The task is to find the pressure at which ScNbO4 (P-4m2) has a minimum direct gap of 2.290 eV. A deviation of 0.009 eV is allowed. Each run uses PBE in Quantum ESPRESSO. Settings in between cannot be run. The allowed settings are 0, 5, 10, 15 and 20 GPa.

A first run at 5 GPa gives 2.206 eV. The result is below the target. We do not yet know the direction. A second run at 15 GPa gives 2.291 eV. The tolerance is met. The search took two runs in total.